Calculations with rigid-ion Morse, run in LAMMPS, were set up to find the biaxial strain in the (0001) plane at which the density of LiAlO2 (R-3m) reached 3.33 g/cm³, give or take 0.01 g/cm³. Only a fixed set of settings was available for the simulations: -2.4, -1.2, 0, +1.2 and +2.4 %.

The first run, at 0 %, gave 3.44 g/cm³.

With the current value too high, the search drew on a basic fact: stretching a crystal usually lowers its density. Following it, the next run was made at +1.2 % and gave 3.39 g/cm³.

According to a linear estimate from the last two points, the target lay at about +2.6 %. The run at +2.4 %, the nearest setting, gave 3.33 g/cm³.

That settled it. The result lay within the tolerance, and three runs had been enough.